## Search over share of H replaced by I for a target lattice parameter a in LiH (rock salt)

At what share of H replaced by I does the lattice parameter a of LiH (rock salt) come to 5.5940 Å, within 0.0800 Å? To answer this, we ran calculations with LDA in Quantum ESPRESSO at a sequence of settings. Our runs are restricted to 0, 25, 75 and 100 %, which means any answer must come from among these points.

The search opened with a run at 0 %, which gave 3.9115 Å. After the first run, made at an extreme of the range, came out too low, the direction of the search was fixed, and the following run at 75 % produced 5.6116 Å. Since this is within the tolerance, the search was complete.